The question here is at which strain along [100] under uniaxial stress the uniaxial stress of Zn5Ni4Pt (C2/m) reaches −1.917 GPa, within 0.400 GPa. We answer it with PBEsol calculations in VASP 6.6.1. Runs can be done at -3, -1.5, +1.5 and +3 %, but not at any setting in between or beyond.

At +3 %, the first result is 3.737 GPa. The value we have is too high, and we know that more stretching needs more tensile stress. That points us to +1.5 %. This run gives 1.790 GPa.

A straight line through the last two runs reaches the target at about −1.4 %. The nearest available setting is −1.5 %, which gives −1.799 GPa. That is close enough to the target of −1.917 GPa, so the search ends after three runs.